Volume per atom of Ni4Pd (R-3m) as a function of share of Pd replaced by Pt

The share of Pd replaced by Pt is varied until the volume per atom of Ni4Pd (R-3m) equals 11.63 Å³ to within 0.01 Å³. Each run is a calculation with EAM in LAMMPS. The set of admissible settings is restricted to 0, 33.3, 66.7 and 100 %.

Starting at 33.3 %, the value obtained is 11.78 Å³. As the value is too high and its dependence on the setting is not yet known, the next run is made at 0 %, with the result 11.86 Å³. From the last two points, a linear estimate puts the target at roughly 96 %. Using 100 %, the nearest available setting, the calculation gives 11.63 Å³. This is sufficiently close to 11.63 Å³, and the search concludes at this point.